# Searching among films with (110) faces for a wanted electron affinity

Out of 14 films with (110) faces, we look for a crystal whose electron affinity comes to 2.9 eV, allowing 0.1 eV. Its electron affinity is computed candidate by candidate with HSE06@PBE in GPAW. It should be kept in mind that the geometries come from a prior relaxation with r2SCAN. Earlier calculations give the band gap of each candidate, and these values are listed in the table below.

| candidate | crystal structure | film | band gap (eV) |
|---|---|---|---|
| Rb2ICl(110) | P4/mmm | 14.6 Å | 4.36 |
| CaC2(110) | I4/mmm | 8.1 Å | 2.90 |
| TaAlO4(110) | I4_1md | 6.9 Å | 5.39 |
| Cs2IBr(110) | P4/mmm | 6.2 Å | 4.61 |
| TlI(110) | CsCl type | 5.9 Å | 2.62 |
| K2NaAlF6(110) | Fm-3m | 5.7 Å | 7.42 |
| Na2PtH6(110) | Fm-3m | 5.1 Å | 5.15 |
| Cs2PtBr6(110) | Fm-3m | 7.5 Å | 2.73 |
| SiGe(110) | zinc blende | 15.9 Å, H-capped | 1.50 |
| LiCl(110) | rock salt | 19.7 Å | 6.40 |
| AlGa2As3(110) | Cmc2_1 | 11.8 Å | 1.95 |
| RbNaF2(110) | P4/mmm | 10.6 Å | 6.42 |
| HfO2(110) | I4_1/amd | 4.2 Å | 4.50 |
| CsTlICl(110) | P4mm | 6.8 Å | 4.11 |

Among films with (110) faces, a larger band gap has mostly gone together with a smaller electron affinity in earlier results, and the search uses this to decide which candidate to try.

We start with RbNaF2(110), for which the calculation gives 0.8 eV.

Being below the target, the result points toward a smaller band gap, so we calculate Cs2PtBr6(110) (2.73 eV) and find 4.5 eV.

Drawing a straight line through the two latest results, we expect the target near a band gap of 4.33 eV. The closest remaining candidate is Rb2ICl(110) (4.36 eV), which yields 1.4 eV.

A straight line through the last two results puts the target at a band gap of about 3.57 eV. Of the candidates left, CsTlICl(110) comes nearest, at 4.11 eV, and it gives 1.4 eV.

Since the value lies below the target, we turn to a crystal with a smaller band gap, namely CaC2(110) with 2.90 eV, and obtain 2.9 eV.

Because this result meets the target of 2.9 eV within the tolerance, this crystal is the one the search was after.